We want to know at which pressure the minimum direct gap of SrO (rock salt) comes to 3.726 eV, allowing a deviation of 0.010 eV. Calculations with r2SCAN in VASP give the answer. The runs can only be made at the following settings: 0, 5, 10 and 20 GPa.

At 0 GPa, the first run gives a value of 3.846 eV. The first run was made at an extreme setting, and the result was above the target. This leaves settings on one side only. We therefore try 10 GPa next and obtain 3.720 eV. Since this is close enough to 3.726 eV, the search is complete.